At which share of Sb replaced by As does the formation energy of In4Sb3P (Pmm2) come to −0.2069 eV/atom, within 0.0060 eV/atom? Calculations with PBEsol in GPAW answer the question. Runs exist only at the following settings: 0, 33.3, 66.7 and 100 %.

The first run, at 66.7 %, gives −0.1612 eV/atom. The value lies above the target. A single run cannot tell the direction, so we try 0 % next and obtain −0.0931 eV/atom. That step points the wrong way, so we try 100 %, on the other side, and obtain −0.2038 eV/atom. With this result inside the tolerance, the search is complete.

The table below gives each run in the sequence in which it took place.

```
share replaced (%),formation energy (eV/atom)
66.7,-0.1612
0,-0.0931
100,-0.2038
```